This memo records a search among 9 crystals that contain aluminium for an elastic constant C12 of 135 GPa within 4 GPa, calculating one candidate at a time with RPBE in SIESTA 5.4.2. Candidate formation energies from earlier calculations are tabulated below.

```
candidate  structure  formation energy (eV/atom)
Al2PN           P3m1                      −0.684
Al2SbAs        P-4m2                      −0.336
Al2Re      CdI2 type                      −0.134
AlSb        wurtzite                      −0.211
Sc3AlO6           R3                      −3.227
AlGaInP3        P3m1                      −0.407
Al2Co      CdI2 type                      −0.229
MgAlHC        P4/mmm                       0.136
ScAlO3           R3c                      −3.105
```

Earlier results for crystals that contain aluminium show that a higher formation energy mostly goes with a lower elastic constant C12. This guides the choice among crystals that contain aluminium.

The search starts with Al2SbAs, which gives 18 GPa.

The result is below the target, so the next candidate has a lower formation energy: ScAlO3, at −3.105 eV/atom. It gives 150 GPa.

Since the value exceeds the target, Al2PN is chosen next for its higher formation energy of −0.684 eV/atom. Result: 69 GPa.

The formation energy window set by the results and the search rule, −3.105 eV/atom to −0.684 eV/atom, contains no untried candidate, so the search ends without a match. The closest result was for ScAlO3, which gave 150 GPa.